## The volume per atom of crystals of space group P4/mmm that contain selenium: a search for a wanted value

Here we search 9 crystals of space group P4/mmm that contain selenium for a volume per atom of 22.353 Å³, allowing 0.400 Å³. The calculations use LDA in VASP 6.6.1 and treat one candidate at a time.

The table below lists the mean atomic mass of each candidate, which is already known.

| candidate | mean atomic mass (u) |
|---|---|
| In2Pd8Se | 105 |
| SnPbSeS | 109 |
| Sn4Se3S | 93 |
| In2Ni8Se | 71 |
| Cd4Se3S | 90 |
| SrNbSeO2 | 58 |
| LaYBi2Se4 | 120 |
| La2ScFeSe6 | 85 |
| CsIn4Se3 | 104 |

Among crystals of space group P4/mmm that contain selenium, a higher mean atomic mass has mostly gone together with a larger volume per atom in earlier results. This helps us decide which candidate to try next.

For Sn4Se3S, the first crystal we calculate, the volume per atom is 25.109 Å³. The result is above the target. We therefore choose a candidate with a lower mean atomic mass, namely La2ScFeSe6 at 85 u, and obtain 22.861 Å³. Since the value is too high, the next candidate should have a lower mean atomic mass. We take In2Ni8Se, with 71 u, which gives 12.283 Å³. So the search ends without a match. Taking the results so far together with the rule that guided the search, the crystal we want should have a mean atomic mass between 71 u and 85 u, yet none of the candidates we have not tried falls in that range. The closest we came was La2ScFeSe6, at 22.861 Å³.